Screening of crystals of space group P4/mmm for a target longitudinal speed of sound

One of 11 crystals of space group P4/mmm is to be identified whose longitudinal speed of sound comes to 4.8 km/s, within 0.1 km/s. The candidates are calculated in turn with PBEsol in the unnamed code.

For each candidate, the table below gives the volume per atom obtained in previous calculations.

```
candidate  volume per atom (Å³)
TiAl2Rh                   14.55
Ti3AlCu2                  14.42
Al5PtW2                   14.99
ZrTi2NbN4                 10.33
VAu3                      16.12
Ta2Al5Ru                  15.41
RuMo                      14.34
YBi2ClO4                  16.32
NbMoGe4                   15.38
Cs2AuPCl6                 26.52
ZnPd                      13.70
```

Among crystals of space group P4/mmm, a larger volume per atom has mostly gone with a lower longitudinal speed of sound in earlier results, and the choice is made accordingly.

The first calculation, for VAu3, yields a longitudinal speed of sound of 3.7 km/s.

Being below the target, the result points to a crystal with a smaller volume per atom. For ZnPd, with 13.70 Å³, the calculation gives 4.8 km/s.

This crystal is therefore the one sought, and the search ends.